# Screening point defects in crystals that contain arsenic for a chosen defect formation energy

Target: a defect formation energy of 6.7 eV (tolerance 0.1 eV) among 11 point defects in crystals that contain arsenic. I run r2SCAN in VASP 6.6.1 on one candidate after another.

From earlier calculations I already have the maximum shift of a host atom of each candidate:

| candidate | crystal structure | defect | max. shift of a host atom (Å) |
|---|---|---|---|
| B2AsP | P-4m2 | P interstitial, cell of 33 atoms | 0.98 |
| Al5InAs6 | Cm | Li interstitial, cell of 25 atoms | 0.10 |
| AlIn2As3 | I-4m2 | Al vacancy, cell of 29 atoms | 0.17 |
| Ga7SbAs5P | R3m | Sb interstitial, cell of 43 atoms | 1.93 |
| Nb2AsC | P6_3/mmc | Nb vacancy, cell of 31 atoms | 0.09 |
| Ga2In3Sb2As3 | R3m | In-on-Sb antisite (next to 4 In), cell of 30 atoms | 0.14 |
| AlGaIn2SbAs3 | Pm | As-on-In antisite (next to 2 As and 2 Sb), cell of 32 atoms | 0.09 |
| Al2GaBAs4 | Pm | As vacancy (site 2 of 4), cell of 31 atoms | 0.41 |
| Ga6SbAs5 | Cm | As vacancy (site 5 of 5), cell of 23 atoms | 0.56 |
| BiAsO4 | P2_1/c | H interstitial, cell of 25 atoms | 0.54 |
| AlIn5As6 | P3m1 | Al-on-As antisite (site 4 of 6), cell of 36 atoms | 0.08 |

In earlier results for point defects in crystals that contain arsenic, maximum shifts of a host atom and defect formation energies mostly rise together, a larger maximum shift of a host atom with a higher defect formation energy. That guides which candidate I try. For the Al vacancy in AlIn2As3, the first candidate, the defect formation energy is 4.4 eV. That is below the target. I move to a larger maximum shift of a host atom and take the P interstitial in B2AsP (0.98 Å), which gives 6.6 eV. It matches 6.7 eV within the tolerance, so this is the crystal I wanted.